### The transverse speed of sound of crystals of space group P4/mmm: finding a match to a target

Which of 16 crystals of space group P4/mmm has a transverse speed of sound of 1.742 km/s, within 0.100 km/s? The transverse speed of sound is calculated with PBEsol in VASP, one candidate at a time. For each candidate, the volume per atom is known from earlier calculations:

| candidate | volume per atom (Å³) |
|---|---|
| TiIr2W | 14.7 |
| LaScP2 | 22.7 |
| TiAlRu2 | 13.7 |
| TiMoC2 | 10.0 |
| ScZrN2 | 11.5 |
| SrCa | 46.3 |
| KNaH2 | 18.3 |
| CuPt2W | 14.2 |
| MnZn2 | 16.1 |
| CaZnO2 | 11.7 |
| Ga2CoRu | 12.5 |
| VWSi4 | 13.0 |
| ScHfN2 | 11.2 |
| Sc2AgRh | 17.7 |
| Na4SeS | 24.3 |
| YTi2S4I | 24.5 |

Among crystals of space group P4/mmm, a larger volume per atom mostly goes with lower values of transverse speed of sound, according to earlier results. The search uses this. The search starts with CuPt2W: 2.544 km/s. This is above the target. A candidate with a larger volume per atom should help, and KNaH2 has one, at 18.3 Å³. Its result is 3.080 km/s. The step to KNaH2 went away from the target despite the rule of thumb. Since the volume per atom is not all that counts, the search goes on. With the value above the target, a candidate with a larger volume per atom is needed, and YTi2S4I (24.5 Å³) gives 2.885 km/s. The value is too high, so SrCa is tried next for its larger volume per atom of 46.3 Å³. It gives 1.721 km/s. The search therefore ends here with the crystal sought.